### Finding the share of Cl replaced by I that gives CsPbCl3 (cubic perovskite) a target band gap

This work finds, by r2SCAN calculations with VASP, the share of Cl replaced by I for which the band gap of CsPbCl3 (cubic perovskite) equals 1.74 eV to within 0.02 eV. Within this study, simulations are restricted to 0, 33.3, 66.7 and 100 %.

A first calculation at 33.3 % returns 1.90 eV.

This is too high, and one run does not indicate the direction, so a second run at 100 % follows. It gives 1.73 eV. Since this matches the target of 1.74 eV within the tolerance, no further runs are needed.